**Searching point defects in crystals that contain iodine for a target defect formation energy**

We look for a crystal with a defect formation energy of 2.803 eV, allowing 0.090 eV, among 10 point defects in crystals that contain iodine. One candidate at a time is calculated with r2SCAN in the unnamed plane-wave code. Earlier calculations give the maximum shift of a host atom for every candidate, as listed below.

\begin{tabular}{lrrr}
\hline
candidate & crystal structure & defect & max. shift of a host atom (Å) \\
\hline
CsIO3 & R3m & O vacancy, cell of 34 atoms & 0.21 \\
La2Al2I & P6\_3/mmc & La-on-Al antisite, cell of 30 atoms & 0.47 \\
RbAuIBr2 & P-1 & Au-on-I antisite, cell of 30 atoms & 0.95 \\
MgHf2IN3 & P4/mmm & N interstitial, cell of 29 atoms & 0.46 \\
NaI & rock salt & Na vacancy, cell of 31 atoms & 0.06 \\
AgBiAsI & R3m & As vacancy, cell of 27 atoms & 0.99 \\
LaBi2IO4 & P4/mmm & I-on-Bi antisite, cell of 32 atoms & 0.09 \\
Hg2AsI & R3m & I vacancy, cell of 27 atoms & 0.47 \\
Rb2IBrO6 & R3m & I interstitial, cell of 31 atoms & 1.28 \\
Cs2SnI5Br & I4mm & I-on-Sn antisite, cell of 36 atoms & 0.20 \\
\hline
\end{tabular}

To choose among the candidates, we use what earlier results for point defects in crystals that contain iodine show: a larger maximum shift of a host atom mostly comes with a lower defect formation energy.

The first candidate is the I-on-Bi antisite in LaBi2IO4, with a defect formation energy of 3.398 eV. Since the result lies above the target, we turn to a crystal with a larger maximum shift of a host atom. This is the La-on-Al antisite in La2Al2I, at 0.47 Å, and it gives 2.812 eV. This is close enough to 2.803 eV, so this crystal is the answer to the search.